Finding a crystal with a given mean nearest-neighbour distance among crystals of space group R-3m

Calculations with PBE in VASP 6.6.1 are used to search 15 crystals of space group R-3m. The target is a mean nearest-neighbour distance of 2.74 Å, with a tolerance of 0.03 Å. One candidate is calculated at a time.

The table gives the mean atomic mass of each candidate. These values are known in advance.

```
candidate   mean atomic mass (u)
Li4IN                         28
RbLuO2                        73
TiNi                          53
FeMo3                         86
Fe5Ni3Pt2                     85
Al4Co                         33
Cd2AuPtGe2                   127
MgHg                         112
AlAuTe2                      120
Na4Tl2SeC                     74
Pd3GePb2                     134
HgPtO2                       107
HgPbSe2                      141
ZrHf2N2                       95
Al4CoNi2Ru                    48
```

Earlier results suggest a rule that holds for crystals of space group R-3m. Where the mean atomic mass is higher, the mean nearest-neighbour distance is mostly larger as well. We follow this rule in choosing candidates.

The starting candidate is HgPtO2. The value obtained is 2.02 Å. The value is too low. A higher mean atomic mass is called for, so HgPbSe2 comes next (141 u). The result is 2.97 Å. A straight line through the last two results puts the target at a mean atomic mass of about 133 u. Of the remaining candidates, Pd3GePb2 comes nearest, at 134 u. It gives 2.75 Å. With this result the target is met. The search ends here.